### In search of the right strain along [0001] under uniaxial stress: the minimum direct gap of Li2HfWO6 (R3)

For Li2HfWO6 (R3), I searched for the strain along [0001] under uniaxial stress that sets its minimum direct gap to 2.95 eV, within 0.01 eV, using PBE in SIESTA. I could only run the calculations at 0, +1.2, +2.4 and +3.6 %, so the answer has to come from those settings.

My first run, at 0 %, gives 3.06 eV.

At the edge of the available range, the first setting gives a value above the target. The search is thus restricted to one side. Setting +1.2 % is tried next and yields 3.02 eV.

A straight line through the last two runs reaches the target at about +3.3 %. The nearest setting available is +3.6 %, and it gives 2.95 eV.

This is within the tolerance, so the search is over.